This protocol describes a search through 9 crystals of three elements for a volume per atom of 10.14 Å³, within 0.60 Å³. The candidates are calculated one by one with VASP at the BLYP+D4 level. Before the search, the mean atomic mass of each candidate is available. The values are these:

| candidate | structure | mean atomic mass (u) |
|---|---|---|
| BaZrO3 | cubic perovskite | 55.31 |
| BPO4 | I-4 | 17.63 |
| CsCaF3 | cubic perovskite | 46.00 |
| Sr3SnO | Pm-3m | 79.51 |
| BiClO | P4/nmm | 86.81 |
| MnCrAs | P4/nmm | 60.62 |
| KTaO3 | cubic perovskite | 53.61 |
| SrAuSi3 | I4mm | 73.77 |
| CsSnI3 | cubic perovskite | 126.46 |

Previous results for crystals of three elements suggest a rule we can use here: a higher mean atomic mass mostly comes with a larger volume per atom. We pick candidates accordingly. We begin with BaZrO3. Result: 15.28 Å³. That is too high, so a crystal with a lower mean atomic mass is next: KTaO3, with a mean atomic mass of 53.61 u. It gives 13.13 Å³. Too high. The next candidate should have a lower mean atomic mass, so we take CsCaF3, whose mean atomic mass is 46.00 u. Result: 19.29 Å³. Against expectation, the value for CsCaF3 moved away from the target. We keep in mind that the mean atomic mass is only a rough guide and carry on. Since we are above the target, we move to a lower mean atomic mass. BPO4, at 17.63 u, gives 10.48 Å³. Hence this crystal is the one we set out to find, and the search ends.